Which of 13 crystals that contain gallium has a minimum direct gap of 2.83 eV, within 0.10 eV? Candidates are calculated one at a time, using B3LYP in VASP. The geometries are PBE-relaxed.

For every candidate, the mean atomic mass is already known:

| candidate | structure | mean atomic mass (u) |
|---|---|---|
| GaIn3N4 | P-43m | 58.78 |
| GaIn3As4 | P-43m | 89.23 |
| GaCo4AuS8 | F-43m | 54.21 |
| AlGaCu2O4 | P-3m1 | 35.97 |
| Ga3SbAsP | Imm2 | 72.80 |
| Al2GaN3 | Cm | 27.62 |
| GaN | wurtzite | 41.87 |
| ScAl2GaN4 | P3m1 | 28.08 |
| Sc2GaN3 | P-3m1 | 33.61 |
| YAl2GaN4 | P3m1 | 33.58 |
| GaInP2 | P-4m2 | 61.62 |
| GaCuSeS | Cc | 61.08 |
| ScGaBN3 | P3m1 | 27.92 |

Among crystals that contain gallium, a higher mean atomic mass mostly goes with a smaller minimum direct gap. Earlier results show this. The choice of candidate follows it. Candidate one is AlGaCu2O4. Result: 4.42 eV. The result exceeds the target. So the search moves to a higher mean atomic mass, picking GaIn3N4 (58.78 u). The result is 1.25 eV. Fitting a straight line to the last two points gives a mean atomic mass of about 47.41 u. GaN, at 41.87 u, is the nearest match left. It yields 3.36 eV. The value lies above the target. A candidate with a higher mean atomic mass is needed. GaCo4AuS8, at 54.21 u, gives 1.97 eV. The target of 2.83 eV was not reached. The results point to a mean atomic mass between 41.87 u and 54.21 u for the wanted crystal. This follows from the rule that guided the search. No untried candidate has a mean atomic mass in that window. The best result was 3.36 eV, for GaN.